Goal: find the biaxial strain in its plane at which AlPN2 (single layer) has an ionisation energy of 6.26 eV (±0.01 eV). All runs used PBE in PySCF. Runs are only available at -0.8, 0, +0.8 and +1.6 %.

Starting at 0 %: 6.19 eV. That is too low, and one run doesn't tell which way to go, so I tried +1.6 %: 6.03 eV. A straight line through the last two runs reaches the target at about −0.70 %. The nearest available setting is −0.8 %, which gives 6.26 eV. This is within the tolerance, and the search is done.